At which share of Te replaced by Se does the lattice parameter a of CdHgTeS (P3m1) come to 4.242 Å, to within 0.007 Å? We answer this question with PBEsol calculations in VASP. The search is restricted to the settings at which runs can be performed, namely 0, 33.3, 66.7 and 100 %.

The first run, at 0 %, gives 4.371 Å. The first run was made at the extreme setting, and the value obtained is too high. Only settings on one side remain, so 33.3 % is taken next. It gives 4.326 Å. A straight line through the last two runs reaches the target at about 95 %. The nearest available setting is 100 %, which gives 4.238 Å. This value is close enough to 4.242 Å, and the search is complete after three runs.